**Finding the share of Zr replaced by Hf that gives ZrMn2 (P6_3/mmc) the mean nearest-neighbour distance we want**

The question was at which share of Zr replaced by Hf the mean nearest-neighbour distance of ZrMn2 (P6_3/mmc) reaches 2.5494 Å, within 0.0010 Å. I answered it with PBEsol calculations in the unnamed code. Runs are possible at 0, 25, 75 and 100 % and at no setting in between.

At 0 %, the first result was 2.5556 Å. After the first result came back too high at an end of the range, the search could only go one way. 75 % was next in line and returned 2.5355 Å. From a linear estimate through the last two runs, the target should be at about 23 %. At 25 %, the nearest available setting, the result was 2.5496 Å. Since that falls inside the tolerance, no further runs were needed. In total it took three runs.

I have put every run mentioned above into the table below, listed in the order they were carried out.

```
share replaced (%)  mean nearest-neighbour distance (Å)
0                                                2.5556
75                                               2.5355
25                                               2.5496
```